**Finding the biaxial strain in the (001) plane that gives Sr2HfTiO6 (P4/m) a set mean nearest-neighbour distance**

At which biaxial strain in the (001) plane does the mean nearest-neighbour distance of Sr2HfTiO6 (P4/m) come to 2.1468 Å, within 0.0010 Å? We find out with PBE in VASP 6.6.1. Only a fixed set of settings is available: -1.5, -0.75, 0, +0.75 and +1.5 %.

We start at -0.75 %. The result is 2.1259 Å. Our current result is too low. Because stretching a crystal usually moves its atoms apart, we choose 0 % next. That run gives 2.1324 Å. The linear estimate from the last two runs is about +1.66 %. The nearest setting we can use is +1.5 %. The result is 2.1473 Å. This meets the target of 2.1468 Å. The search ends.

Read the table from top to bottom to follow the runs as they happened.

\begin{tabular}{lr}
\hline
strain (\%) & mean nearest-neighbour distance (Å) \\
\hline
-0.75 & 2.1259 \\
0 & 2.1324 \\
1.5 & 2.1473 \\
\hline
\end{tabular}